Calculations with PBE in VASP were performed for one candidate at a time, to identify which of 9 crystals of two elements has a density of 7.241 g/cm³ within 0.400 g/cm³. The mean atomic mass of each candidate, known beforehand, is listed below.

| candidate | structure | mean atomic mass (u) |
|---|---|---|
| Fe5Mo3 | Im-3m | 70.88 |
| Ge2C | P3m1 | 52.42 |
| CoRh | P4/mmm | 80.92 |
| HfCu | CsCl type | 121.02 |
| Si3C | P3m1 | 24.07 |
| LiC | Immm | 9.48 |
| SiC | Pmm2 | 20.05 |
| Ti2Cd | I4/mmm | 69.38 |
| IrMo | R-3m | 144.09 |

Within crystals of two elements, earlier results link a higher mean atomic mass to a higher density in most cases. The candidates were chosen on this basis.

For Ti2Cd, the first candidate, the calculated density is 6.244 g/cm³. Since the value falls short of the target, CoRh was taken next because of its higher mean atomic mass of 80.92 u. The result is 10.617 g/cm³. Connecting the last two results by a straight line gives a mean atomic mass of about 72.01 u for the target. The next candidate, Fe5Mo3 (70.88 u), gives 9.031 g/cm³. The search ended without a match. From the results obtained and the selection rule, the target crystal is expected to have a mean atomic mass between 69.38 u and 70.88 u, but none of the untried candidates falls in this interval. The closest value was obtained for Ti2Cd, at 6.244 g/cm³.